This search asks which biaxial strain in the (001) plane gives LaAs (rock salt) a mean nearest-neighbour distance of 2.989 Å, to within 0.006 Å. Each step is a PBE calculation in GPAW. Each candidate setting must come from this list: -3.6, -2.4, -1.2 and 0 %.

Starting at 0 %, we get 3.098 Å. The current value is too high. It is known that stretching a crystal usually moves its atoms apart, so the search shifts to -1.2 % and finds 3.060 Å. Drawing a straight line through the two latest points puts the target near -3.4 %. At -3.6 %, the nearest setting we can use, the value is 2.986 Å. That is within the tolerance, so the search stops here.